Search among crystals that contain chromium for a given mean nearest-neighbour distance

Which of 11 crystals that contain chromium has a mean nearest-neighbour distance of 2.373 Å, within 0.020 Å? The mean nearest-neighbour distance is calculated with r2SCAN in VASP, one candidate at a time.

Candidates and their mean atomic masses, known in advance:

```
candidate            mean atomic mass (u)
Cr3Pt (P6_3/mmc)                     87.8
CrB (Cmcm)                           31.4
ZrCrO3 (Pnma)                        38.2
Zr2HfCrN4 (C2/m)                     58.6
Hf3Ti3Cr2N8 (Immm)                   55.9
CrAgS2 (R3m)                         56.0
Nb2CrCo3 (P6_3/mmc)                  69.1
TaCr2WP4 (Amm2)                      74.1
TiCrCuS4 (Imma)                      41.7
CrW2MoN4 (P3m1)                      71.5
CrCoGe (P6_3/mmc)                    61.2
```

Earlier results for crystals that contain chromium show that those with a higher mean atomic mass mostly have a larger mean nearest-neighbour distance. This trend, which holds for crystals that contain chromium, was used to guide the choice.

First run, ZrCrO3: mean nearest-neighbour distance 2.012 Å. Since the result is too low, CrW2MoN4 follows, its mean atomic mass being higher at 71.5 u. It gives 2.123 Å. The value falls short of the target. A higher mean atomic mass is chosen, that of Cr3Pt (87.8 u), giving 2.455 Å. This is too high, so a crystal with a lower mean atomic mass is taken next: TaCr2WP4, with 74.1 u. It gives 2.375 Å. This crystal is the one sought, and the search ends here.